To find a minimum direct gap of 1.97 eV, within 0.10 eV, among 9 crystals of three elements, we evaluate the candidates one at a time with RPBE in VASP. Before these calculations, the crystal structures had been relaxed with PBE.

The following table gives the known mean atomic mass of all candidates.

```
candidate	structure	mean atomic mass (u)
Si2GeN4	P2_1/m	26
ScAlO3	R3c	24
GaInS3	R3c	56
Rb2NiTe2	Immm	97
VAgO3	C2/c	41
HfSnO4	P-4m2	60
HfSn3C4	P-43m	73
ZrWO5	I4mm	51
HfTiO4	I4_1/amd	48
```

The choice follows a trend from earlier results for crystals of three elements: those with a higher mean atomic mass mostly have a smaller minimum direct gap.

1. The first candidate is ZrWO5, and its minimum direct gap is 1.48 eV.
2. Since the value is too low, the search moves to VAgO3, whose mean atomic mass is lower at 41 u. Its result is 2.05 eV.

The search therefore ends with this crystal, after two runs.